Setting the lattice thermal conductivity at 300 K of Al2O3 (R-3c) by pressure

At what pressure does the lattice thermal conductivity at 300 K of Al2O3 (R-3c) reach 36.4 W/(m K), within 0.4 W/(m K)? Calculations with PBEsol in Quantum ESPRESSO 7.5 answer this. Calculations can be done for 0, 2, 4 and 6 GPa and for no other setting.

Start at 0 GPa. This gives 33.6 W/(m K). The result is too low, and the first run sat at the edge of the range. So only one direction is left. Running 4 GPa gives 38.7 W/(m K).

A linear estimate from the last two points gives about 2.2 GPa. We run the closest available setting, 2 GPa, and get 36.1 W/(m K). The target is 36.4 W/(m K), and this result lies within the tolerance. We stop here.

Below is every run so far, listed in order of execution.

```
pressure (GPa)	lattice thermal conductivity at 300 K (W/(m K))
0	33.6
4	38.7
2	36.1
```